### Setting the density of states near the Fermi level of Sr3Ca3Hg4 (Amm2) by share of Sr replaced by Ba

The aim is to find the share of Sr replaced by Ba at which Sr3Ca3Hg4 (Amm2) has a density of states near the Fermi level of 0.97 states/eV per atom to within 0.01 states/eV per atom, using PBEsol in Quantum ESPRESSO 7.5. We can carry out calculations at 0, 33.3, 66.7 and 100 %, and at no other settings.

The run at 0 % comes out at 0.84 states/eV per atom. Starting from an extreme setting gave a value below the target. That leaves only the settings on one side, and 33.3 % comes next, at 0.89 states/eV per atom.

Linearly, the target should lie near 87 %. The closest setting available is 100 %, and it gives 0.97 states/eV per atom. Close enough to 0.97 states/eV per atom, so the search is complete.